Target: a mean nearest-neighbour distance of 2.6273 Å (tolerance 0.0007 Å) for Zn3Pt3Sb2 (Pmm2), adjusted through the pressure. Method: PET-OMAD-S, UPET 0.3.1. Calculations are available only at 0, 2, 4 and 8 GPa.

The initial calculation at 4 GPa yields 2.6354 Å.

Because pressure usually brings the atoms closer together and the present value is too high, setting 8 GPa was taken next. It gave 2.6277 Å. This value lies within the tolerance of the target, and the search stops here.